### The density of crystals of space group R-3m: a search for a given value

Among 13 crystals of space group R-3m, a crystal with a density of 2.919 g/cm³ within 0.400 g/cm³ is sought. The candidates are calculated one after another with PBEsol in VASP. Known values of the mean atomic mass for the candidates are collected in the following table.

| candidate | mean atomic mass (u) |
|---|---|
| Bi4Se3 | 153 |
| MgS | 28 |
| KAsH6 | 15 |
| Zr2C | 65 |
| MoSi2 | 51 |
| Cd2SnSe3 | 97 |
| Cs | 133 |
| Ti2Si | 41 |
| PtSb | 158 |
| CoPd | 83 |
| Cu2SiO3 | 34 |
| InPt | 155 |
| KLuS2 | 70 |

Among crystals of space group R-3m, a higher mean atomic mass has been found in earlier results to go mostly with a higher density, and the selection was guided accordingly.

The search is begun with MoSi2, giving 5.514 g/cm³. To lower the result, a crystal with a lower mean atomic mass is selected: KAsH6 (15 u). Its calculation yields 2.179 g/cm³. From a straight line through the last two points, the target is expected near a mean atomic mass of 23 u. Among those remaining, MgS (28 u) is nearest, and its calculation gives 2.658 g/cm³. The target of 2.919 g/cm³ is reached within the tolerance, and the search was completed after three runs with this crystal.